**The band gap as a selection criterion for films that contain cadmium**

Out of 11 films that contain cadmium we seek one whose band gap is 2.31 eV to within 0.09 eV, computing the band gap for one candidate at a time with PBE in Quantum ESPRESSO 7.5. The table below summarises the mean nearest-neighbour distance for each candidate, taken from earlier calculations.

```json
[
  {"candidate": "CdSb(001)", "crystal structure": "Pbca", "film": "4.4 Å", "mean nearest-neighbour distance (Å)": 2.7751},
  {"candidate": "SrCdGeTe4(100)", "crystal structure": "P-42m", "film": "4.2 Å", "mean nearest-neighbour distance (Å)": 2.7746},
  {"candidate": "ScCd3(0001)", "crystal structure": "P6_3/mmc", "film": "4.9 Å", "mean nearest-neighbour distance (Å)": 2.9908},
  {"candidate": "CaCdAsCl(11-20)", "crystal structure": "P-6m2", "film": "7.0 Å", "mean nearest-neighbour distance (Å)": 2.6457},
  {"candidate": "CdS(11-20)", "crystal structure": "wurtzite", "film": "4.2 Å", "mean nearest-neighbour distance (Å)": 2.4812},
  {"candidate": "CdHgSeS(11-20)", "crystal structure": "–", "film": "8 Å, Se at the surface", "mean nearest-neighbour distance (Å)": 2.5427},
  {"candidate": "V2Cd2O7(110)", "crystal structure": "C2/m", "film": "5.5 Å", "mean nearest-neighbour distance (Å)": 1.8101},
  {"candidate": "Cd3Se2S(100)", "crystal structure": "I-4m2", "film": "6.5 Å", "mean nearest-neighbour distance (Å)": 2.5785},
  {"candidate": "Cd5Te2Se2S(11-20)", "crystal structure": "R3m", "film": "8.9 Å", "mean nearest-neighbour distance (Å)": 2.6401},
  {"candidate": "LiInCdNi(110)", "crystal structure": "F-43m", "film": "9.0 Å", "mean nearest-neighbour distance (Å)": 2.7033},
  {"candidate": "CdHg4Se5(100)", "crystal structure": "I-4m2", "film": "6.6 Å", "mean nearest-neighbour distance (Å)": 2.6504}
]
```

The choice of candidates is guided by a trend seen in earlier results for films that contain cadmium: where the mean nearest-neighbour distance is larger, the band gap is mostly smaller. We start with Cd5Te2Se2S(11-20). Its band gap comes out as 1.31 eV. Since the value is too low, the next crystal should have a smaller mean nearest-neighbour distance. The choice is CdS(11-20), at 2.4812 Å, and it yields 2.31 eV. The deviation is within the tolerance. The crystal sought has therefore been found after two runs.